Here the goal is an electron affinity of 1.6 eV, to within 0.1 eV, among 10 films with (100) faces. I did the calculations one by one with PBE0@PBE in GPAW. Before these calculations, the geometries had already been relaxed with PBEsol.

I collected the band gap of the candidates from earlier calculations in this table:

```
candidate        crystal structure                   film  band gap (eV)
Zr3S2O4(100)                     –  8 Å, S at the surface            3.2
MgSiN2(100)                 Pna2_1                  5.3 Å            4.3
AlBN2(100)                  Pmn2_1                  9.9 Å            4.8
SrCaO4(100)                   I422                 12.1 Å            4.7
AlIn4SbP4(100)                 I-4                 18.7 Å            2.2
Al4N3F3(100)                    C2                  8.1 Å            3.5
AlIn4As3P2(100)                 C2                 18.7 Å            2.1
AlGaInN3(100)                 P2_1                  9.8 Å            3.2
HfO2(100)                 P4_2/nmc                  3.6 Å            6.3
AgBiSCl2(100)                 Cmcm                  4.0 Å            3.9
```

In earlier results for films with (100) faces, the ones with a larger band gap mostly had a smaller electron affinity, which is what I used here.

The first candidate is HfO2(100), and its electron affinity comes out as 1.3 eV.

The value is too low, so AlBN2(100) is tried next for its smaller band gap of 4.8 eV. It gives 1.6 eV.

AlBN2(100) meets the target with 1.6 eV, after two runs.